Search over biaxial strain in the (0001) plane for a target mean nearest-neighbour distance of Al4B4As3PN4 (P-6m2)

We look for the biaxial strain in the (0001) plane that brings the mean nearest-neighbour distance of Al4B4As3PN4 (P-6m2) to 1.865 Å, to within 0.005 Å, with PBE+D3(BJ) calculations run in the unnamed plane-wave code. No setting other than 0, +1.5, +3 and +4.5 % can be run.

The first run, at 0 %, gives 1.850 Å.

So far the result is too low, and stretching a crystal usually moves its atoms apart. The search therefore moves to +1.5 % and obtains 1.877 Å.

Result: no suitable setting. The target 1.865 Å falls between the results of the adjacent settings 0 % and +1.5 %, both outside the tolerance. Best is +1.5 %, with 1.877 Å, and a linear estimate gives about +0.8 %.